This search asks which of 10 crystals that contain barium has a Young's modulus of 183.21 GPa to within 8.00 GPa. Candidates are calculated one by one with SevenNet-l3i5, using SevenNet.

The table below lists the formation energy of each candidate, taken from earlier calculations.

```json
[
  {"candidate": "Ba2Si (antifluorite)", "formation energy (eV/atom)": -0.298},
  {"candidate": "BaSr3Cl4F4 (I4mm)", "formation energy (eV/atom)": -3.287},
  {"candidate": "BaSn2PbO6 (P4/mmm)", "formation energy (eV/atom)": -1.764},
  {"candidate": "Ba2ZrTiO6 (Fm-3m)", "formation energy (eV/atom)": -3.162},
  {"candidate": "Ba2TaAlO6 (Fm-3m)", "formation energy (eV/atom)": -2.986},
  {"candidate": "BaSrCuP2 (Cmc2_1)", "formation energy (eV/atom)": -0.802},
  {"candidate": "BaSrLa2Cu2B2O10 (P4)", "formation energy (eV/atom)": -2.480},
  {"candidate": "Ba2HfPbO6 (Fm-3m)", "formation energy (eV/atom)": -2.544},
  {"candidate": "Ba2TaGaO6 (Fm-3m)", "formation energy (eV/atom)": -2.710},
  {"candidate": "BaMg2Bi2 (P-3m1)", "formation energy (eV/atom)": -0.612}
]
```

For crystals that contain barium, earlier results suggest that as the formation energy rises, the Young's modulus tends to fall. That helps in choosing which candidate to try.

First we calculate Ba2Si and obtain 23.01 GPa. We need a higher value, so we choose BaSrLa2Cu2B2O10 with its lower formation energy of −2.480 eV/atom. It gives 96.71 GPa. Since the value is too low, we move to Ba2ZrTiO6, which has a lower formation energy (−3.162 eV/atom). The result is 229.16 GPa. From the last two results, a linear estimate suggests a formation energy of about −2.925 eV/atom. We take Ba2TaAlO6, the nearest remaining crystal at −2.986 eV/atom, and get 227.92 GPa. This is too high, so we go to a crystal with a higher formation energy: Ba2HfPbO6, whose formation energy is −2.544 eV/atom. It gives 185.52 GPa. This crystal is the one we were looking for.